For CdHgS2 (Pmm2), the goal is a density of 6.016 g/cm³ within 0.009 g/cm³, and PBE calculations in VASP 6.6.1 are used to find the biaxial strain in the (100) plane that achieves it. Because the runs could be performed only at -3, -2, -1 and 0 %, the search for the wanted value is restricted to these settings.

At -3 %, the initial run gives 6.084 g/cm³. The value so far was too high. Because stretching a crystal usually lowers its density, the next run used -1 %, which gave 5.958 g/cm³. A linear estimate from the last two runs points to about -1.9 %, so we run at -2 %, the closest available setting, and obtain 6.021 g/cm³. The result falls within the tolerance, which ends the search after three runs.